In this part I wanted to find out which of 11 point defects in crystals that contain tellurium has a defect formation energy of 0.912 eV, within 0.100 eV. I calculated the defect formation energy for one candidate at a time with PBEsol in VASP.

The following table shows the maximum shift of a host atom of the candidates, as known from earlier calculations.

| candidate | crystal structure | defect | max. shift of a host atom (Å) |
|---|---|---|---|
| Sb4Te5Se | – | Sb-on-Te antisite (site 1 of 3), sheet, cell of 20 atoms | 0.1 |
| Sb2TeSeS | – | Se-on-Sb antisite (next to 3 S and 3 Se), sheet, cell of 35 atoms | 0.5 |
| MgMn3Te4 | P-4m2 | Mn-on-Mg antisite, cell of 32 atoms | 0.1 |
| Al2TeSe | – | Se vacancy, sheet, cell of 35 atoms | 0.3 |
| Mg2Zn4Te3S3 | P3m1 | Te vacancy (site 3 of 3), cell of 35 atoms | 0.6 |
| PdTeSe | P3m1 | Pd vacancy, cell of 26 atoms | 0.4 |
| Mg3CdTeS3 | P3m1 | Te vacancy, cell of 31 atoms | 0.9 |
| Hg3TeS2 | P3m1 | S-on-Te antisite, cell of 24 atoms | 0.3 |
| SnPb4Te5 | C2/m | Sn-on-Pb antisite (site 1 of 2), cell of 30 atoms | 0.1 |
| SrHfSb2Te2 | Pmm2 | Sr-on-Te antisite (9-fold site), −0.75% biaxial strain in the (100) plane, cell of 24 atoms | 0.4 |
| Cd2TeSe | P3m1 | Se-on-Te antisite, cell of 36 atoms | 0.1 |

Earlier results for point defects in crystals that contain tellurium show that those with a larger maximum shift of a host atom mostly have a higher defect formation energy. I used this to guide my choice.

I began the search with the Se-on-Sb antisite in Sb2TeSeS and obtained 1.377 eV. This was too high, so I chose a crystal with a smaller maximum shift of a host atom next: the Pd vacancy in PdTeSe, whose maximum shift of a host atom is 0.4 Å. It gave 1.559 eV. The result of the Pd vacancy in PdTeSe went against the trend I had assumed, which means the maximum shift of a host atom does not explain everything. I continued with the remaining candidates. Because the result was too high, I looked for a smaller maximum shift of a host atom and chose the Se vacancy in Al2TeSe at 0.3 Å. I got 3.598 eV. For the Se vacancy in Al2TeSe, the value went in the wrong direction, which shows that the maximum shift of a host atom alone does not decide the result. I kept on with the search. To bring the result down, I went to the Sb-on-Te antisite in Sb4Te5Se, which has a smaller maximum shift of a host atom (0.1 Å). Its result was 0.911 eV. This crystal matches the target of 0.912 eV within the tolerance, which ended my search.